Which of 9 crystals of three elements has a band gap of 1.052 eV, within 0.200 eV? We calculate the band gap one candidate at a time with HSE12s in the unnamed code. A relaxation with HSE06 provides the crystal structures for these calculations. The known mean atomic mass of every candidate appears in the following table.

| candidate | mean atomic mass (u) |
|---|---|
| ScInN2 (P-6m2) | 46.9 |
| HgZnTe2 (I-42d) | 130.3 |
| Ag2SiTe3 (Cmc2_1) | 104.4 |
| Ca2SnO4 (Pbam) | 37.6 |
| ScInN2 (P3m1) | 46.9 |
| CaCu2S2 (P-3m1) | 46.3 |
| LaNbO4 (I4_1/a) | 49.3 |
| MgVO3 (Cmcm) | 24.6 |
| ZrCoO3 (R-3) | 39.6 |

Earlier results for crystals of three elements suggest a rule of thumb. If the mean atomic mass is higher, the band gap is mostly smaller, and this steers the search.

1. First comes ScInN2 (P-6m2), with a result of 1.312 eV.
2. Since the value is too high, we try LaNbO4, which has a higher mean atomic mass (49.3 u). It gives 6.155 eV.
3. The result for LaNbO4 moves away from the target, against the rule of thumb, so the mean atomic mass does not decide everything. We need a lower result, so we take HgZnTe2, with a higher mean atomic mass of 130.3 u. The calculation gives 1.075 eV.

This is the crystal we look for, and no further candidates are needed.